Searching crystals that contain bismuth for a given maximum zone-centre phonon frequency without LO shift

I look for a maximum zone-centre phonon frequency without LO shift of 278.99 cm⁻¹, within 30.00 cm⁻¹, among 11 crystals that contain bismuth. The calculations are done with MACE-MPA-0 in MACE, one crystal at a time.

Earlier calculations give me the mean nearest-neighbour distance for each candidate, as follows.

```
candidate	mean nearest-neighbour distance (Å)
InBi2BrO4 (P4/mmm)	2.415
Ba4BiPS (I4mm)	3.100
InBi5 (P-62m)	3.491
AuBiP2O7 (C2)	1.669
In2BiSb (R3m)	2.881
Al2BiSb (R3m)	2.711
LiHf2BiO6 (I-42m)	2.164
HfNiBi2O6 (R3)	2.122
NiBi (NiAs type)	2.698
ZnSiBi2O6 (R3)	1.955
AlInBiP (R3m)	2.530
```

Earlier results tell me that, for crystals that contain bismuth, the maximum zone-centre phonon frequency without LO shift mostly goes down when the mean nearest-neighbour distance goes up. This guides which candidate I try next.

For LiHf2BiO6, the first candidate, I find 798.71 cm⁻¹.

Since the value lies above the target, I choose a crystal with a larger mean nearest-neighbour distance. This is Ba4BiPS (3.100 Å), which gives 258.52 cm⁻¹.

That meets the target 278.99 cm⁻¹ within the tolerance, so the search ends with this crystal.